Which of 16 crystals that contain caesium has a density of 4.67 g/cm³, within 0.10 g/cm³? We calculate the density for one candidate at a time with optB88-vdW in CP2K 2026.2.

We already have the mean atomic mass for all candidates. The table lists it.

| candidate | structure | mean atomic mass (u) |
|---|---|---|
| Cs2Pt3S4 | Fmmm | 109 |
| Cs2SnBr2Cl4 | I4/mmm | 76 |
| Cs2PtH3F3 | Fmm2 | 58 |
| CsSnICl2 | P4/mmm | 90 |
| CsI3 | Pnma | 128 |
| Cs2AgBiCl6 | Fm-3m | 80 |
| Cs2AgSbCl6 | Fm-3m | 71 |
| Cs4Bi3Cl3 | Cm | 126 |
| CsRbNaYCl6 | F-43m | 54 |
| CsI | CsCl type | 130 |
| Cs2SnCl6 | Fm-3m | 66 |
| Cs2InAgBr6 | Fm-3m | 97 |
| CsRbICl | P4mm | 95 |
| CsLuCdSe3 | Cmcm | 110 |
| CsLuCdTe3 | Cmcm | 134 |
| Cs2SeBrF6 | Fm-3m | 54 |

A guide for crystals that contain caesium: when the mean atomic mass is higher, the density is mostly higher. Earlier results show this.

The first calculation, for Cs2Pt3S4, gives a density of 6.67 g/cm³. We need to come down, so we choose CsRbNaYCl6, whose mean atomic mass is lower, at 54 u. This gives 2.98 g/cm³. A linear estimate from the last two points gives a mean atomic mass of about 79 u. Of those left, Cs2AgBiCl6 comes nearest, with 80 u. It gives 4.12 g/cm³. With a straight line through the last two results, we expect the target near a mean atomic mass of 93 u. We take CsRbICl (95 u) and get 3.33 g/cm³. The rule of thumb failed for CsRbICl. Its result is further from the target, so mean atomic mass is not the whole story. The search continues. Since the value is too low, the next candidate has a higher mean atomic mass. That is Cs2InAgBr6, with 97 u. Its result is 4.66 g/cm³. This crystal fits. No further candidate is needed.